## Screening crystals of three elements by band gap

Which of 12 crystals of three elements has a band gap of 1.1 eV, within 0.2 eV? The band gap is calculated for one candidate at a time with DD-RSH-CAM in the unnamed plane-wave code. The crystal structures used here were relaxed beforehand with HSE06. The mean atomic mass of each candidate is already known:

```
candidate  structure  mean atomic mass (u)
CdGeP2         I-42d                 61.75
InCuO2          R-3m                 52.59
RePbF6          R-3m                 63.42
YGaO3           R-3c                 41.33
KNbO3            R3m                 36.00
LaGaO3          R-3c                 51.33
Ge3Se4O2          P1                 62.86
BaReF6          R-3m                 54.69
CdPb5S6         C2/m                111.73
CuScO2          R-3m                 35.12
ZrSnO4          C2/m                 45.66
Cd5PbS6         C2/m                 80.13
```

Earlier results on crystals of three elements give a trend. Where the mean atomic mass is higher, the band gap is mostly smaller. The choice of candidate follows it.

The first calculation, for Ge3Se4O2, gives 2.6 eV. The result lies above the target. Next is Cd5PbS6, with a higher mean atomic mass of 80.13 u. It gives 1.3 eV. This crystal matches the target. The search ends after two runs.